Searching among crystals that contain aluminium for a given Young's modulus

Among 12 crystals that contain aluminium, one is sought whose Young's modulus equals 76.9 GPa to within 5.0 GPa. Candidates are calculated one by one with SevenNet-l3i5 in SevenNet 0.13.0. The mean nearest-neighbour distance of each candidate is known from earlier calculations and is listed below.

| candidate | structure | mean nearest-neighbour distance (Å) |
|---|---|---|
| Ta2Al3C4 | P6_3/mmc | 2.060 |
| GaAlAs2 | P-4m2 | 2.488 |
| Li2TiAl | Heusler | 2.695 |
| AlGa3In2P6 | P3m1 | 2.409 |
| Al2Mo4CN | P-3m1 | 2.286 |
| AlRuBi2O6 | R-3 | 2.041 |
| Al2InP3 | P3m1 | 2.406 |
| Ti3Al2Mo3C4 | P-3m1 | 2.235 |
| Al2NiRu | P2_1 | 2.480 |
| Ti3AlO6 | R3 | 1.953 |
| ScAlCdTe4 | I-4 | 2.714 |
| AlNiAg | R3m | 2.506 |

In earlier results for crystals that contain aluminium, the mean nearest-neighbour distance and the Young's modulus mostly move in opposite directions: a larger mean nearest-neighbour distance comes with a lower Young's modulus. The search uses this.

1. For the first candidate, AlGa3In2P6, the calculated Young's modulus is 90.0 GPa.
2. The result exceeds the target. The next candidate should have a larger mean nearest-neighbour distance, and Al2NiRu, at 2.480 Å, is chosen. It yields 136.6 GPa.
3. The rule of thumb fails for Al2NiRu, whose result moved away from the target. The mean nearest-neighbour distance is therefore only a partial guide, and the search continues. To bring the value down, a candidate with a larger mean nearest-neighbour distance is taken: ScAlCdTe4, at 2.714 Å. The result is 27.7 GPa.
4. A linear estimate places the target at a mean nearest-neighbour distance of about 2.608 Å. Among those not yet calculated, Li2TiAl comes closest with 2.695 Å. It yields 52.5 GPa.
5. This is too low, so a crystal with a smaller mean nearest-neighbour distance is next: AlNiAg, with 2.506 Å. It gives 74.9 GPa.

The search is complete. This crystal is the one that was looked for.